We ask what biaxial strain in the (001) plane brings the minimum direct gap of HfSn3O8 (C222) to 2.546 eV, allowing a deviation of 0.008 eV. The answer is sought through calculations with rev-vdW-DF2 in CP2K. All structures had first been relaxed with r2SCAN, and the present calculations were carried out on these relaxed structures. Only the settings -2.25, -1.5, -0.75 and 0 % are open to calculation, which means that the value in question has to be located within this fixed set.

A first calculation at 0 % yields 2.486 eV. Since the first run used a boundary setting and fell short of the target, there was no choice about the direction in which to proceed. The following run, with −1.5 %, gave 2.569 eV. The last two runs, joined by a straight line, suggest that the target is reached at about −1.08 %. We therefore take −0.75 %, the nearest setting, and obtain 2.531 eV. Although the results for −1.5 % and −0.75 %, which are neighbours among the available settings, bracket 2.546 eV, neither falls within the tolerance, and the search closes without success. The closer result belongs to −0.75 %, at 2.531 eV, and a linear interpolation places the target at roughly −1.05 %.